# Finding the right density among crystals that contain tellurium

The task: among 14 crystals that contain tellurium, find one whose density is 6.224 g/cm³, within 0.100 g/cm³. We run optB88-vdW in CP2K 2026.2 for one crystal at a time. The table below gives the known mean atomic mass of each candidate.

| candidate | structure | mean atomic mass (u) |
|---|---|---|
| TaMoTe3S | P3m1 | 115.3 |
| Zr3WTe8 | Imm2 | 123.2 |
| Zn5Hg2Te6Se | Imm2 | 112.3 |
| ZrMoTeSe3 | P3m1 | 91.9 |
| GaAuTeS | Fmmm | 106.6 |
| Zr2Te3Se | P3m1 | 107.4 |
| Pb2TeSe | R-3m | 155.2 |
| HfTe2 | CdI2 type | 144.6 |
| W2TeSe3 | Imm2 | 122.0 |
| TeS3 | R-3c | 55.9 |
| Ga4TeSeS2 | P3m1 | 68.7 |
| PtMoTe4 | P2/m | 133.6 |
| WMoTe2S2 | P3m1 | 99.9 |
| WSnTeSe3 | C2/m | 111.2 |

Among crystals that contain tellurium, a higher mean atomic mass mostly goes with a higher density, according to earlier results. That helps us pick the next candidate.

First candidate: GaAuTeS. Its density is 7.469 g/cm³. This is too high, so we go to a crystal with a lower mean atomic mass. That is ZrMoTeSe3, with 91.9 u. Its result is 6.157 g/cm³. That is close enough to 6.224 g/cm³. This crystal is the one we wanted.